We seek the strain along [010] under uniaxial stress at which the volume per atom of W4Mo3 (Fmm2) reaches 15.45 Å³ within 0.01 Å³, using calculations with PBEsol in VASP 6.6.1. Calculations are available only at -2, -1, 0, +1 and +2 %.

The calculation at 0 % comes first and gives 15.57 Å³. The current value is too high, and stretching a crystal usually gives it more volume. Accordingly, -1 % is tried next and yields 15.51 Å³.

From a straight line through the last two results, the target lies at about -2.0 %. We run at -2 %, the nearest setting available, and obtain 15.45 Å³. The target of 15.45 Å³ is thus met within tolerance, after three runs.

The runs described above are summarized in the following table, in order of execution.

```
strain (%)  volume per atom (Å³)
0                          15.57
-1                         15.51
-2                         15.45
```